### Dependence of the volume per atom of TaAlO4 (Cmmm) on pressure

For TaAlO4 (Cmmm), we seek the pressure at which the volume per atom comes to 9.97 Å³ within 0.02 Å³, using PBEsol calculations in Quantum ESPRESSO. Calculations are available only at 0, 3, 6 and 9 GPa, so the answer must be chosen from these settings.

In the first run, at 0 GPa, the value obtained is 10.35 Å³. It is known that pressure lowers the volume per atom. The present value is too high, so the search moves to 6 GPa and obtains 10.09 Å³.

The last two points, joined by a straight line, meet the target at roughly 8.8 GPa. The closest available setting is 9 GPa, with a result of 9.98 Å³. The result is within the tolerance, which ends the search after three runs.